Task: find the thickness of a film with (11-20) faces that gives ZnS (P6_3mc) an electron affinity of 2.368 eV, within 0.020 eV. The answer comes from PBE0 calculations done in the unnamed code. Relaxation of the structures was done earlier, using PBEsol. The available settings are 3.8, 5.7, 7.6 and 9.5 Å, and no others can be run.

A first run at 9.5 Å gives 2.690 eV. The result of the first run, taken at an end of the available settings, is too high. This leaves the settings on one side only. With 7.6 Å, the calculation gives 2.668 eV. The value moved toward the target without reaching it. The next run is further along, at 5.7 Å, and gives 2.610 eV. The change was in the right direction but too small. Continuing to 3.8 Å gives 2.378 eV. This is within tolerance: 2.378 eV at 3.8 Å. The search stops here, after four runs.